Finding the thickness of a film with (110) faces that gives MnZn (CsCl type) a chosen net spin moment per atom

We want to find the thickness of a film with (110) faces at which MnZn (CsCl type) has a net spin moment per atom of 1.719 μB, give or take 0.002 μB. The runs use LDA in CP2K. Structural relaxation was done beforehand with PBEsol. The choice is limited to 4.2, 6.2, 8.3 and 10.4 Å. Runs at other settings are not possible.

Our starting point is 10.4 Å, which gives 1.626 μB. Since the first run, at the very edge of the range, fell short of the target, the search could only move one way. The run at 6.2 Å followed and returned 1.719 μB. Since this is within the tolerance, we stop here.